Sought: which of 11 crystals that contain indium has a formation energy of -0.38 eV/atom, within 0.06 eV/atom. The formation energy is calculated with GAM in VASP, one candidate at a time.

Known mean nearest-neighbour distance of the candidates, from previous calculations:

```
candidate             mean nearest-neighbour distance (Å)
InNi6Sn (P-6m2)                                     2.583
In2Co6CN (Fm-3m)                                    2.085
Sc2Al3InN6 (P-3m1)                                  2.140
Y3Sc2InN6 (P-3m1)                                   2.370
Na2InH4ClO4 (P4/nmm)                                1.418
InPd6Sn (Fm-3m)                                     2.883
Na2InH4IO4 (P4/nmm)                                 1.460
Na2InH4O4F (P4/nmm)                                 1.365
In2CuAgS4 (I-4)                                     2.467
Zr6In2Ni (P-62m)                                    2.882
InCo4Sn2Sb (I4/mmm)                                 2.541
```

Earlier results for crystals that contain indium show that those with a larger mean nearest-neighbour distance mostly have a higher formation energy. This was used to guide the choice.

The search starts with Na2InH4IO4, for which a formation energy of -1.21 eV/atom is obtained. Too low. Next comes Sc2Al3InN6, whose mean nearest-neighbour distance is larger (2.140 Å). Result: -0.39 eV/atom. This crystal meets the target. The search was completed in two runs.